# Identifying crystals of two elements with a target longitudinal speed of sound

The aim is to identify, from 11 crystals of two elements, a crystal whose longitudinal speed of sound equals 5.23 km/s with a tolerance of 0.20 km/s. Candidates are calculated one after another with PET-OMAD-S in UPET 0.3.1.

Earlier calculations provide the mean nearest-neighbour distance for every candidate, as summarised in the following table.

| candidate | structure | mean nearest-neighbour distance (Å) |
|---|---|---|
| MgW2 | cubic Laves | 2.81 |
| VN | rock salt | 2.04 |
| Al2Cu | I4/mmm | 2.60 |
| BaPd | Cmcm | 3.03 |
| VH2 | fluorite | 1.80 |
| CaSi2 | CdI2 type | 2.58 |
| BaPb | Cmcm | 3.37 |
| LaY3 | Cu3Au type | 3.56 |
| Y2Se3 | R-3c | 2.80 |
| BaIn2 | P4/nmm | 3.23 |
| SiO2 | P4_12_12 | 1.62 |

The choice of candidates is guided by the observation, from earlier results for crystals of two elements, that a larger mean nearest-neighbour distance tends to coincide with a lower longitudinal speed of sound. The search starts with BaPd, yielding 2.73 km/s. With the value too low, a smaller mean nearest-neighbour distance is sought, and VN (2.04 Å) is selected. It returns 9.07 km/s. Joining the two most recent results with a straight line indicates a mean nearest-neighbour distance of roughly 2.64 Å. Al2Cu, at 2.60 Å, is the closest remaining choice and returns 5.12 km/s. This crystal therefore meets the criterion of 5.23 km/s, and the search concludes after three runs.